Identification of a crystal with a given formation energy from among crystals that contain tantalum

From 14 crystals that contain tantalum, a crystal is to be identified whose formation energy is -2.425 eV/atom, within 0.100 eV/atom. The formation energy is obtained one candidate at a time from MACE-MPA-0 calculations in MACE.

For each candidate, the mean nearest-neighbour distance has already been calculated. The values are as follows.

| candidate | structure | mean nearest-neighbour distance (Å) |
|---|---|---|
| ZrTa3Si4 | Cmc2_1 | 2.51 |
| LuScTaNbO8 | P2 | 1.98 |
| Ta3Nb3Si4 | Amm2 | 2.52 |
| LuTaPb2O6 | R3 | 2.12 |
| TiTaSe4 | Cmmm | 2.53 |
| TaAlO4 | I4_1md | 1.92 |
| ScTaPb2O6 | P4/mmm | 2.16 |
| TiTa | R-3m | 2.93 |
| Ta2CrCN2 | Imm2 | 2.07 |
| Ta4CN3 | Cmmm | 2.16 |
| TaNb4VN6 | P-6 | 2.07 |
| NaTaO3 | P4/mbm | 2.11 |
| Ti2TaAl3Co6 | Pmm2 | 2.50 |
| Li16Ta2N8O | R-3 | 2.03 |

The choice is guided by earlier results for crystals that contain tantalum: where the mean nearest-neighbour distance is larger, the formation energy is mostly higher as well.

The first candidate is Ta4CN3, whose formation energy comes out as -0.882 eV/atom. To lower the result, the search moves to a smaller mean nearest-neighbour distance: TaAlO4, with 1.92 Å, gives -3.074 eV/atom. The last two results, joined by a straight line, point to a mean nearest-neighbour distance of about 1.99 Å. The nearest candidate left is LuScTaNbO8 (1.98 Å), which gives -3.328 eV/atom. The rule of thumb fails for LuScTaNbO8, whose result moved away from the target. The mean nearest-neighbour distance is thus not decisive on its own, and further candidates are calculated. To raise the result, the search moves to a larger mean nearest-neighbour distance: NaTaO3, with 2.11 Å, gives -2.809 eV/atom. As the value falls short of the target, the next candidate should have a larger mean nearest-neighbour distance. This is LuTaPb2O6, at 2.12 Å, which gives -2.488 eV/atom. This lies within the tolerance, and the crystal is accordingly the one sought.